# Strain along [100] under uniaxial stress as a control on the transverse strain of Sr3Ru2O7 (I4/mmm)

Using MACE-MPA-0 in MACE, the strain along [100] under uniaxial stress is varied until the transverse strain of Sr3Ru2O7 (I4/mmm) lies within 0.1 % of 0.7 %. The available settings were limited to -2, -1, +1 and +2 %.

Starting at -1 %, the calculation gives 0.4 %.
The value so far is too low. Since a crystal that is stretched in one direction usually shrinks across it, the next setting is -2 %, which gives 0.7 %.
Here the target of 0.7 % is met within the tolerance, after two runs in total.